This search determined the biaxial strain in the (001) plane at which the volume per atom of WMo3Te7Se (Pm) equalled 25.275 Å³ within 0.020 Å³, using r2SCAN+D3(BJ) in VASP. Only the settings 0, +0.8, +1.6 and +2.4 % were open to calculation.

The first run, at 0 %, gave 25.185 Å³. The value so far was too low. Since stretching a crystal usually gives it more volume, the next run used +0.8 %, which gave 25.266 Å³. This was within the tolerance, and the search ended.